Which value of the pressure brings NbRuN2 (P4/mmm) to the wanted change in volume per atom

To see where the change in volume per atom of NbRuN2 (P4/mmm) comes to -3.507 % within 0.100 %, I varied the pressure and calculated each case with PBE in VASP. I can't choose the setting freely. The runs can be done at 3, 6, 9 and 12 GPa and at no other values.

I started at 9 GPa and got -2.723 %. Since the value was too high and one run says nothing about the direction, I checked 3 GPa too and found -0.954 %.

From a linear estimate based on the last two results, the target should lie near 11.7 GPa. I ran the closest available setting, 12 GPa, and got -3.547 %. This is close enough to -3.507 %, and the search ended with that run.

For reference, this table lists every run from above in the order it was made.

| pressure (GPa) | change in volume (%) |
|---|---|
| 9 | -2.723 |
| 3 | -0.954 |
| 12 | -3.547 |